Which of 10 crystals that contain tin has a band gap of 3.390 eV, within 0.100 eV? The band gap is calculated with HSE06 in VASP, one candidate at a time. All structures entered the calculations already relaxed, the relaxation having been done with PBE.

The candidates are listed below together with their mean atomic mass, which is known beforehand.

```
candidate	mean atomic mass (u)
CsRbSnI6 (F-43m)	122.05
ScSnSe2I (I-4m2)	89.70
Si5SnC6 (P31m)	27.60
Zr2TiSnS8 (C2/m)	50.46
ZnSn2S3 (P3m1)	66.50
Si3SnS8 (C2)	38.29
SnBi2Te2S2 (I-4m2)	122.28
Ge7Sn (P3m1)	78.39
ZrSnPb2O6 (Fm-3m)	72.03
Ge2Sn2TeSe3 (Cm)	93.40
```

Among crystals that contain tin, previous calculations indicate that a higher mean atomic mass usually goes with a smaller band gap. This trend informs which candidate to examine next. Calculated first, Ge7Sn has a band gap of 0.000 eV. Since the value is too low, the next candidate should have a lower mean atomic mass. Si5SnC6, with 27.60 u, gives 3.334 eV. The result identifies this crystal as the one sought, which concludes the search.